Search over share of N replaced by C for a target lattice parameter b of TaVN2 (Pmm2)

At which share of N replaced by C does the lattice parameter b of TaVN2 (Pmm2) reach 2.87 Å, within 0.01 Å? Calculations with PBEsol in the unnamed code are used to find it. No settings other than 0, 25, 50 and 75 % can be run.

At 0 %, the result is 2.84 Å. Because the first run sat at the edge of the range and its value was too low, the search can only move in one direction. 25 % is next and yields 2.87 Å. That meets the target of 2.87 Å. Search complete.